### Minimum direct gap as a selection criterion for crystals that contain magnesium

Among 12 crystals that contain magnesium we look for a crystal whose minimum direct gap is 1.554 eV to within 0.100 eV. Each candidate is calculated separately with vdW-DF-cx, using Quantum ESPRESSO. Structural relaxation preceded the calculations and was done with PBEsol. The search is guided by the mean atomic mass, which is known for all candidates:

| candidate | mean atomic mass (u) |
|---|---|
| Mg2TeSe (Pmn2_1) | 63.8 |
| MgZnO2 (R-3m) | 30.4 |
| MgCd2S3 (P3m1) | 57.6 |
| SrMg2As2 (P-3m1) | 57.2 |
| MgTiSb2S6 (R3) | 50.8 |
| CaMgS2 (R-3m) | 32.1 |
| MgPbS2 (Pmmn) | 73.9 |
| MgPbSeS (R3m) | 85.6 |
| MgTiO3 (R-3c) | 24.0 |
| MgTiBi2S6 (R3) | 68.2 |
| Mg2ZnO3 (I4/mmm) | 27.0 |
| Mg3Zn3W2N8 (Pm) | 46.8 |

For crystals that contain magnesium, earlier results suggest that a higher mean atomic mass usually comes with a smaller minimum direct gap, so the choice follows that trend. First, CaMgS2 is calculated, with a minimum direct gap of 3.697 eV. Since the value exceeds the target, we turn to a crystal with a higher mean atomic mass, MgTiBi2S6 (68.2 u). Its result is 0.922 eV. The last two points, taken on a straight line, give about 60.0 u as the mean atomic mass for the target. The nearest remaining crystal is MgCd2S3, at 57.6 u, and it yields 1.505 eV. This crystal is the one sought, and the search ends.